### Screening crystals that contain strontium for a given elastic constant C11

This section looks for an elastic constant C11 of 68.88 GPa, within 10.00 GPa, among 16 crystals that contain strontium. We compute the elastic constant C11 of each candidate separately, with MACE-MPA-0 in MACE. For each candidate, the formation energy is known from earlier work. The table collects these results.

```
candidate	structure	formation energy (eV/atom)
SrRuSO2	P4/mmm	-1.3131
SrCaNb2O6	P4/mmm	-2.8589
SrAu2SnO4	P-3m1	-1.2155
Sr3Ti2SnO9	P-3m1	-2.9752
KSrNbSbO6	F-43m	-2.3319
SrCaSn2O6	P4/mmm	-2.2852
Sr2HfPbO6	P4/mmm	-2.6349
KSr2AsCl2	P-6m2	-1.7506
SrPd2AsP	I4mm	-0.7949
SrHfZn2	P4/mmm	-0.0967
SrHfAl2O6	P-3m1	-3.1165
SrCaSn2O6	Fm-3m	-2.2832
Sr4SeS3	Pm-3m	-2.1231
Sr2HfSnO6	P4/m	-2.9574
SrCaTi2O6	Fm-3m	-3.2622
SrZn2AsP	P3m1	-0.6794
```

For crystals that contain strontium, a higher formation energy mostly goes with a lower elastic constant C11. The search uses this trend to pick candidates. SrCaNb2O6 is calculated first. It gives 353.91 GPa. Too high. The next candidate should have a higher formation energy. SrHfZn2, at -0.0967 eV/atom, gives 73.73 GPa. This crystal meets the target of 68.88 GPa. No more candidates need testing.